**Screening indium-doped crystals for a given substitution energy**

Which of 12 indium-doped crystals has a substitution energy of 1.35 eV, within 0.08 eV? We answer this by calculating the substitution energy of one candidate after another with PET-OMat-S in UPET. Earlier calculations give the change in volume per atom for every candidate, as listed in the following table.

| candidate | crystal structure | defect | change in volume (%) |
|---|---|---|---|
| LaAl2Ge2 | P-3m1 | In-doped, cell of 30 atoms | 1.7 |
| Mg4ZnO5 | Immm | In-doped, cell of 50 atoms | 2.3 |
| CdAs2 | I4_122 | In-doped, cell of 24 atoms | 1.7 |
| GeSnSe4 | I-4 | In-doped, cell of 30 atoms | -0.5 |
| LaAu2Si2 | I4/mmm | In-doped, −1% biaxial strain in the (001) plane, cell of 25 atoms | 1.7 |
| Ba2AgSi3 | Fddd | In-doped, cell of 24 atoms | 2.6 |
| CuAu3Sn4 | P-3m1 | In-doped, cell of 32 atoms | -0.3 |
| CdGeP2 | R3m | In-doped, cell of 28 atoms | 0.9 |
| NaSn2BiO6 | R3 | In-doped, cell of 30 atoms | 1.0 |
| RuGe | P2_13 | In-doped, cell of 32 atoms | 2.0 |
| ZnHgSn2Sb4 | I-4 | In-doped, cell of 32 atoms | -0.4 |
| Mg2SiSnN4 | I-4 | In-doped, +3% biaxial strain in the (001) plane, cell of 32 atoms | 3.8 |

Earlier results for indium-doped crystals link a larger change in volume per atom to a higher substitution energy in most cases, and the candidates are chosen accordingly.

As the first candidate, In-doped Mg4ZnO5 has a substitution energy of 1.96 eV. This is above the target, so a crystal with a smaller change in volume per atom is next: In-doped LaAl2Ge2, with 1.7 %. It gives 1.08 eV. Drawing a straight line through the last two points gives a change in volume per atom of about 1.9 % for the target. In-doped RuGe, with 2.0 %, is the nearest of those left and gives 1.30 eV. This crystal is therefore the one sought, found after three runs.